## Finding a given work function among films that contain silicon

Calculations with r2SCAN+D3(BJ) in the unnamed plane-wave code are used, one candidate at a time, to find which of 13 films that contain silicon reaches a work function of 3.69 eV, allowing 0.06 eV. The following table gives, for each candidate, the mean nearest-neighbour distance obtained in earlier calculations.

| candidate | crystal structure | film | mean nearest-neighbour distance (Å) |
|---|---|---|---|
| SrSi2(001) | P4_132 | 6.6 Å | 2.623 |
| MgSc2Cu3Si3(10-10) | – | 11 Å, Mg at the surface | 2.529 |
| ZrTiSi2(010) | Pmn2_1 | 20.1 Å | 2.507 |
| W2MoSi6(001) | C222 | 6.6 Å | 2.507 |
| VSi2(0001) | P6_422 | 6.4 Å | 2.470 |
| TiSi2(010) | Fddd | 10.2 Å | 2.494 |
| SiC(100) | C2/m | 5.0 Å | 1.684 |
| TaSi2(001) | – | 8 Å, Si at the surface | 2.535 |
| WSi2(0001) | P6_422 | 11.1 Å | 2.490 |
| Zr2SiGe(100) | Pmn2_1 | 5.7 Å | 2.587 |
| TaSiGe(001) | – | 8 Å, Ge at the surface | 2.645 |
| TaAlSi(001) | – | 8 Å, Al at the surface | 2.664 |
| ScCuSi(10-10) | – | 11 Å, Sc at the surface | 2.534 |

The choice is guided by earlier results for films that contain silicon, in which the work function mostly falls as the mean nearest-neighbour distance rises. The crystal SiC(100) comes first, and its work function turns out to be 4.49 eV. That is too high, so a crystal with a larger mean nearest-neighbour distance is chosen next: VSi2(0001), whose mean nearest-neighbour distance is 2.470 Å. It gives 4.17 eV. To bring the result down, a crystal with a larger mean nearest-neighbour distance is needed, and TaAlSi(001), with a mean nearest-neighbour distance of 2.664 Å, gives 3.10 eV. Following a straight line through the last two results, the target should lie at a mean nearest-neighbour distance of about 2.557 Å. The nearest candidate still available is TaSi2(001), with 2.535 Å, and it gives 4.15 eV. A straight line through the last two results puts the target at a mean nearest-neighbour distance of about 2.592 Å. Of the candidates left, Zr2SiGe(100) comes nearest, at 2.587 Å, and gives 3.72 eV. The value is close enough to the target of 3.69 eV, so the search ends with this crystal.